The candidates are 10 films that contain indium. The goal is a band gap of 1.0 eV, within 0.1 eV. We calculate the band gap of one candidate after another, with PBEsol in VASP 6.6.1. Each candidate has a known mean nearest-neighbour distance from earlier calculations. See the table.

| candidate | crystal structure | film | mean nearest-neighbour distance (Å) |
|---|---|---|---|
| Sc2InNi2(100) | – | 7 Å, Ni at the surface | 2.541 |
| NaInS2(11-20) | R-3m | 7.6 Å | 2.561 |
| MgAlIn(010) | – | 9 Å, Al at the surface | 2.896 |
| GaIn2Te2Se(11-20) | P3m1 | 6.3 Å | 2.769 |
| In5Sb3As2(11-20) | R3m | 9.0 Å | 2.719 |
| InAgTeS(11-20) | R3m | 4.0 Å | 2.414 |
| ScZnInO4(11-20) | R3m | 8.5 Å | 1.991 |
| AlInAs2(10-10) | P-3m1 | 6.7 Å | 2.647 |
| AlIn2SbP2(100) | Imm2 | 10.5 Å | 2.498 |
| MgGaIn2(110) | I-4m2 | 4.4 Å | 3.003 |

The rule for films that contain indium is simple. A larger mean nearest-neighbour distance mostly comes with a smaller band gap. So mean nearest-neighbour distance guides the search. The calculation for GaIn2Te2Se(11-20) comes first. It gives a band gap of 0.0 eV. Too low. Next is AlIn2SbP2(100), whose mean nearest-neighbour distance is smaller (2.498 Å). The result is 0.6 eV. The last two results give a straight line. The target lies at a mean nearest-neighbour distance of about 2.317 Å. Of the candidates left, InAgTeS(11-20) is closest (2.414 Å). It gives 2.5 eV. Result: no crystal found. The runs so far and the search rule place the mean nearest-neighbour distance between 2.414 Å and 2.498 Å. No untried candidate lies in that range. The closest value came from AlIn2SbP2(100), with 0.6 eV.